Screening crystals of space group I4/m by elastic constant C44

The task: find, among 13 crystals of space group I4/m, a crystal whose elastic constant C44 is 69.4 GPa, within 6.0 GPa. Each candidate gets its own PET-OMat-S calculation in UPET 0.3.1.

We already know the volume per atom of each candidate from previous calculations. The values are as follows.

```
candidate   volume per atom (Å³)
Ba2CuMoSe6                26.672
Cu4Pd                     12.584
Ba2CuTeSe6                29.345
Fe4Ni                     11.570
Sc4GaN5                   11.257
ZrTi4N5                   10.186
Hf5S4                     19.432
Sr2CdMoS6                 22.870
Cu4W                      12.734
LuSc4N5                   11.924
Co4NiSi10                 12.831
CrPd4                     15.030
Zr4HfN5                   12.041
```

The choice follows a trend seen in earlier results for crystals of space group I4/m. Those with a larger volume per atom mostly have a lower elastic constant C44.

For Co4NiSi10, our first candidate, the elastic constant C44 is 76.6 GPa.

That is too high, so we turn to a crystal with a larger volume per atom: CrPd4, with 15.030 Å³. It gives 86.5 GPa.

The result for CrPd4 moves away from the target, against the rule of thumb, so the volume per atom does not decide everything. Since the value lies above the target, we move to a larger volume per atom and take Sr2CdMoS6, at 22.870 Å³. It yields 15.5 GPa.

Too low. A smaller volume per atom should help, so we try Hf5S4 (19.432 Å³) and get 66.0 GPa.

This crystal meets the requirement, and we end the search.